For BP (zinc blende), the pressure is sought that yields a mean nearest-neighbour distance of 1.929 Å, with a tolerance of 0.001 Å. Answers are obtained from PBEsol calculations carried out with VASP. The available runs are restricted to settings of 0, 2, 4, 6 and 8 GPa.

A first calculation is made at 0 GPa, giving 1.958 Å. The current value is too high. As pressure usually brings the atoms closer together, the appropriate next setting is 4 GPa, for which the calculation returned 1.943 Å.

A straight line through the last two runs reaches the target at approximately 7.7 GPa. The nearest available setting, 8 GPa, gives 1.929 Å. This falls within the tolerance, and the search is accordingly concluded.

A summary of all runs, arranged in the order in which they were made, is provided below.

```
pressure (GPa)  mean nearest-neighbour distance (Å)
0                                             1.958
4                                             1.943
8                                             1.929
```